This part of the data set asks which of 11 crystals of space group P-4m2 that contain tellurium has a Young's modulus of 34.95 GPa, within 3.00 GPa. The Young's modulus is calculated for one candidate at a time with PET-OMAD-S in UPET 0.3.1.

The table below lists the mean nearest-neighbour distance of each candidate, taken from earlier calculations.

| candidate | mean nearest-neighbour distance (Å) |
|---|---|
| Cd3HgTe4 | 2.81 |
| In3CuSb2Te2 | 2.72 |
| HgCdTe2 | 2.82 |
| Zn2TeSe | 2.51 |
| Be4Te3Se | 2.37 |
| MgCd3Te4 | 2.80 |
| MgZnTe2 | 2.68 |
| Pt2PbTeS2 | 2.45 |
| Zn6Te4SeS | 2.52 |
| Be2TeS | 2.22 |
| Zn6Te3SeS2 | 2.45 |

Among crystals of space group P-4m2 that contain tellurium, earlier results suggest that the Young's modulus mostly falls as the mean nearest-neighbour distance rises. The search uses this to choose the next candidate.

The search begins with MgZnTe2, which gives 42.65 GPa.

To bring the result down, the search picks a crystal with a larger mean nearest-neighbour distance: In3CuSb2Te2 (2.72 Å). It gives 50.65 GPa.

With In3CuSb2Te2, the result went the wrong way. This shows that the mean nearest-neighbour distance is not the only factor, and the search continues from here. To bring the result down, the search picks a crystal with a larger mean nearest-neighbour distance: Cd3HgTe4 (2.81 Å). It gives 33.91 GPa.

The search stops here, since this crystal is the one that was looked for.